Finding the share of Cd replaced by Zn that gives CdTe (zinc blende) the wanted longitudinal speed of sound

At which share of Cd replaced by Zn does the longitudinal speed of sound of CdTe (zinc blende) come to 3.65 km/s, within 0.03 km/s? Calculations with PET-OMAD-S in UPET answer this. Runs are possible at 0, 25, 50, 75 and 100 % and at no other setting.

We start at 25 %, which gives 3.31 km/s. Since the result is too low and the direction is not known from a single run, we try 0 %. This gives 3.19 km/s.

From the last two runs, a linear estimate places the target near 96 %. The run at 100 %, the nearest available setting, gives 3.75 km/s. A straight line through the last two runs reaches the target at about 82 %. The nearest available setting is 75 %, which gives 3.64 km/s. That is within the accepted range of the target, so the search finishes here.